### Following the minimum direct gap of GaB2PN2 (P3m1) as the pressure changes, up to the target value

We want the pressure at which GaB2PN2 (P3m1) has a minimum direct gap of 1.166 eV, give or take 0.010 eV. To find it we run PBEsol calculations with SIESTA. Now, runs can be done at 0, 5, 10 and 15 GPa, but not at any other setting.

First we try 15 GPa. That gives 1.448 eV. The first run lay at the limit of the available settings, and its value is too high. Of the settings left, 5 GPa is taken next. The result is 1.273 eV. The linear estimate from the last two runs is about -1.1 GPa. We take 0 GPa, as close as we can get, which gives 1.164 eV. So we have hit the target of 1.166 eV within the tolerance, and it took three runs in total.

If you want the whole sequence at a glance, every run so far is in the table below, in the order it was made.

| pressure (GPa) | minimum direct gap (eV) |
|---|---|
| 15 | 1.448 |
| 5 | 1.273 |
| 0 | 1.164 |